This section determines the pressure at which the lattice parameter c of ZnPbSe2 (P-6m2) reaches 17.1946 Å, within 0.0400 Å. The answer is obtained from rev-vdW-DF2 calculations in VASP 6.6.1. The available runs are restricted to the settings 0, 0.5, 1, 1.5 and 2 GPa.

Starting at 0 GPa, the calculation returns 17.4662 Å. It is known that pressure usually shortens the lattice parameters. With the present value too high, the appropriate next setting is 0.5 GPa, and it gives 17.1861 Å. The value is within the tolerance of the target, so the search stops here, after two runs in total.